The target was a longitudinal speed of sound of 3.05 km/s, within 0.07 km/s, and the candidates were 13 crystals of space group Cm that contain sulfur. I calculated them one at a time with PET-OMat-S in UPET.

Earlier calculations had given the volume per atom for every candidate, listed below.

```json
[
  {"candidate": "Cd4Te2SeS", "volume per atom (Å³)": 32.0},
  {"candidate": "BeCdSeS", "volume per atom (Å³)": 21.3},
  {"candidate": "Nb5TeSeS2", "volume per atom (Å³)": 18.8},
  {"candidate": "ZnIn2SeS3", "volume per atom (Å³)": 25.7},
  {"candidate": "Cd6SeS5", "volume per atom (Å³)": 26.8},
  {"candidate": "Zr3Hf5S4", "volume per atom (Å³)": 19.8},
  {"candidate": "Sn4Te2SeS5", "volume per atom (Å³)": 27.4},
  {"candidate": "Zn2Cd3Te2Se2S", "volume per atom (Å³)": 28.7},
  {"candidate": "GaAgHg2SeS3", "volume per atom (Å³)": 25.4},
  {"candidate": "Cd5HgTe5S", "volume per atom (Å³)": 34.6},
  {"candidate": "Cd6Te4SeS", "volume per atom (Å³)": 33.4},
  {"candidate": "PtSn3Se7S", "volume per atom (Å³)": 26.7},
  {"candidate": "MgCdSeS", "volume per atom (Å³)": 26.5}
]
```

I relied on a trend seen in earlier results for crystals of space group Cm that contain sulfur: a larger volume per atom mostly came with a lower longitudinal speed of sound.

1. The search began with Zr3Hf5S4, for which I got 4.76 km/s.
2. Since the value was too high, I went for Cd4Te2SeS, with a larger volume per atom of 32.0 Å³. It came out at 3.35 km/s.
3. A linear estimate from the previous two results put the target at a volume per atom near 34.6 Å³. Next was Cd5HgTe5S, whose volume per atom of 34.6 Å³ was the closest left, and it came out at 3.06 km/s.

Since that was close enough to 3.05 km/s, this crystal was the one sought.